Problem: at which biaxial strain in the (001) plane does the density of TiAs (rock salt) reach 5.92 g/cm³, within 0.02 g/cm³? We answer this with calculations using optB88-vdW in CP2K. The calculations are limited to the settings -4.5, -3, -1.5 and 0 %.

The first run is at 0 %. It gives 5.76 g/cm³. The value so far is too low. We know that stretching a crystal usually lowers its density. This tells us which side to search. The next setting is -3 %, and it gives 6.07 g/cm³. We draw a straight line through the last two results. It meets the target near -1.5 %. We run at -1.5 %, the closest setting, and get 5.91 g/cm³. This lies within the tolerance, so we are done.